# Finding the strain along [110] under uniaxial stress that gives HfSiO4 (F-43m) a chosen volume per atom

Goal: a volume per atom of 23.20 Å³ for HfSiO4 (F-43m), within 0.01 Å³, by choosing the strain along [110] under uniaxial stress. Method: AM05, run in SIESTA. Runs are available only at -2.4, -1.2, 0, +1.2 and +2.4 %.

The starting point is 0 %. There the value is 23.11 Å³. So far the value is too low. We know that stretching a crystal usually gives it more volume. The search therefore moves to +1.2 %. The result is 23.16 Å³.

Fitting a straight line to the last two runs gives about +2.2 %. So the next run is at +2.4 %. It gives 23.20 Å³. This falls within the tolerance. No further runs are needed.